To determine the strain along [11-20] under uniaxial stress at which Ru (hcp) attains a uniaxial stress of -9.64 GPa, within 0.90 GPa, a series of LDA calculations was carried out in GPAW 26.7.0. Only the settings -1.5, -0.75, +0.75 and +1.5 % can be examined, as the runs are restricted to these values.

The first calculation, at +0.75 %, gives 4.12 GPa. Because more stretching needs more tensile stress, a result that is too high points to the side of the range where -1.5 % lies, and the run at that setting gave -9.07 GPa. This is close enough to the target of -9.64 GPa, and the search ended after two runs.